## Locating the biaxial strain in the (001) plane that gives Mg4Te3S (Cm) a chosen strain normal to the plane

This brief seeks the biaxial strain in the (001) plane that brings the strain normal to the plane of Mg4Te3S (Cm) to 1.6 % within 0.2 %, using HSE06 in the unnamed plane-wave code. The choice of setting is confined to -1.5, -0.75, +0.75 and +1.5 %.

At −0.75 %, the first result is 0.8 %.

The value so far is too low. Since a crystal that is stretched in a plane usually gets thinner across it, the next setting is −1.5 %, which gives 1.6 %. This is within the tolerance, so the search ends.